### A search over the biaxial strain in the (110) plane for a given in-plane stress of YSc4N5 (I4/m)

For YSc4N5 (I4/m), the question was which biaxial strain in the (110) plane would bring the in-plane stress to -4.20 GPa, within 0.80 GPa. Runs with PET-MAD-S 1.6 in UPET 0.3.1 were made to settle it. Calculations were limited to the settings -2, -1, +1 and +2 %.

The search started with a run at +2 %, which gave 7.49 GPa. The result so far was too high. Since more stretching needs more tensile stress, the next run used +1 %, which gave 3.91 GPa. The linear estimate from the last two runs was about -1.3 %. The closest setting available was -1 %, and it gave -4.56 GPa. The result was close enough to -4.20 GPa, within the tolerance, and the search stopped here.